AlGaO3 (R3m): density as controlled by biaxial strain in the (11-20) plane

Using PBE in CP2K 2026.2, the biaxial strain in the (11-20) plane was adjusted from run to run to bring the density of AlGaO3 (R3m) to 4.902 g/cm³, within 0.009 g/cm³. The available settings are limited to -1.6, -0.8, 0, +0.8 and +1.6 %.

Run 1 is at +1.6 % and gives 4.766 g/cm³. The current value is too low, and stretching a crystal usually lowers its density. The search therefore continued with 0 %, which produced 4.859 g/cm³. On a straight-line estimate the target falls at about -0.74 %, so the next run is at the nearest setting, -0.8 %. It gives 4.904 g/cm³. The value is accepted, being within the tolerance, and the search ends.